**Ti3VB4 (Pm): finding the biaxial strain in the (001) plane that gives a wanted density**

The question is which biaxial strain in the (001) plane gives Ti3VB4 (Pm) a density of 4.684 g/cm³, within 0.010 g/cm³. It was answered by calculations with PET-MAD-S 1.6 in UPET 0.3.1. Bear in mind that we can only look at 0, +1, +2 and +3 %, since those are the settings for which runs can be done here.

A first calculation at 0 % yields 4.827 g/cm³. The value so far is too high. Since stretching a crystal usually lowers its density, the next setting to try is +2 %, which gives 4.686 g/cm³. This is within the tolerance of the target, so the search stops here after two runs.